### TaNbO5 (P2/m): the band gap as a function of the biaxial strain in the (100) plane

For TaNbO5 (P2/m), the band gap is to be brought to 1.834 eV, within 0.006 eV, by varying the biaxial strain in the (100) plane. Calculations with PBEsol in VASP supply the values. Results can be obtained at -1, -0.5, 0, +0.5 and +1 %, but not at intermediate settings.

A first calculation at +0.5 % yields 1.770 eV. This is too low, and one run does not show which direction to take. A second run at -0.5 % gives 1.833 eV. At -0.5 %, with 1.833 eV, the target of 1.834 eV is met after two runs.